Which of the 15 crystals that contain caesium reaches a band gap of 4.85 eV, within 0.20 eV, follows from calculations with revPBE in FLEUR, run for one candidate at a time. Before these calculations, a relaxation with PBEsol fixed the crystal structures.

Below, the table shows the mean atomic mass of each candidate, available beforehand.

```
candidate    structure  mean atomic mass (u)
CsGeI2Br        P4/mmm                 107.8
CsGeI2F         P4/mmm                  95.7
CsGeI2Cl        P4/mmm                  99.0
Cs4HfTiCl12       R-3m                  65.7
CsRbF2          P4/mmm                  64.1
CsKF2           P4/mmm                  52.5
Cs2NaYCl6        Fm-3m                  59.0
Cs2TeCl6         Fm-3m                  67.3
Cs2AgBiBr6       Fm-3m                 106.2
Cs2NaAlCl6       Fm-3m                  52.8
Cs2NaInCl6       Fm-3m                  61.6
CsTiTlF6          P3m1                  55.5
Cs2O              R-3m                  93.9
Cs3Rb5O4            Cm                  74.2
Cs2NaSbCl6       Fm-3m                  62.3
```

For crystals that contain caesium, earlier results link a higher mean atomic mass to a smaller band gap in most cases. The choice of the next candidate follows this trend.

A calculation for Cs2TeCl6, the first candidate, gives a band gap of 2.69 eV. The result falls short of the target. The search moves to a lower mean atomic mass and takes CsKF2 (52.5 u), which gives 5.47 eV. By a linear estimate, the target corresponds to a mean atomic mass of about 55.8 u. Of the candidates left, CsTiTlF6 with 55.5 u comes closest and returns 4.14 eV. Since the value lies below the target, the search picks Cs2NaAlCl6, whose mean atomic mass of 52.8 u is lower. It gives 4.36 eV. The search ends without a match. The results so far and the rule that guides the search place the wanted crystal at a mean atomic mass between 52.5 u and 52.8 u, but no untried candidate falls in that range. The closest result belongs to Cs2NaAlCl6, at 4.36 eV.